This search finds the biaxial strain in the (001) plane for which the volume per atom of Mg2Cd6Se5S3 (Cm) equals 26.636 Å³ within 0.050 Å³. Calculations: r2SCAN, VASP. The search is limited to -2, -1, 0, +1 and +2 %. Runs at other settings are not possible.

First run: 0 %, giving 26.885 Å³. The value so far is too high. Since stretching a crystal usually gives it more volume, the next setting is -2 %. It gives 26.413 Å³.

A straight line through the last two runs reaches the target near -1.1 %. The closest available setting is -1 %, which gives 26.654 Å³. That matches 26.636 Å³ within the tolerance, and the search is done.

The following table gives every run in sequence.

```
strain (%)  volume per atom (Å³)
0                         26.885
-2                        26.413
-1                        26.654
```